We determine the pressure at which K2TaNbO6 (P4/mmm) has a mean nearest-neighbour distance of 2.166 Å. The tolerance is 0.003 Å. Calculations use MACE-MPA-0 as implemented in MACE 0.3.16. Calculations are available only at 0, 5, 10 and 15 GPa.

We begin with 0 GPa, which gives 2.186 Å. The result to date is too high. The next step follows from the fact that pressure usually brings the atoms closer together. Setting 5 GPa gives 2.165 Å. The target, 2.166 Å, is thus met within the tolerance. In total the search took two runs. Between the runs, interpolation gives about 4.76 GPa for exactly 2.166 Å.